The share of Br replaced by S at which the maximum gap near the Fermi level of RbBr (rock salt) reaches 3.838 eV, within 0.004 eV, was determined from r2SCAN calculations performed with VASP. Only the settings 0, 6.25, 12.5 and 25 % could be sampled in the calculations.

A value of 3.742 eV resulted from the initial run at 25 %.

The first run was performed at an end of the range of settings and fell short of the target. The remaining candidates therefore lay on one side only, and the calculation was repeated with 12.5 %, giving 3.830 eV.

The result moved toward the target without reaching it. A run at 0 %, further in the same direction, gave 4.887 eV.

The runs at 0 % and 12.5 % lie on either side of the target. An intermediate setting, 6.25 %, was therefore used, and 3.852 eV was obtained.

Although the target of 3.838 eV is bracketed by the results for the neighbouring settings 6.25 % and 12.5 %, both deviate from it by more than the tolerance. The best agreement is found for 12.5 %, with 3.830 eV. By linear interpolation, the target would be reached at roughly 10.2 %.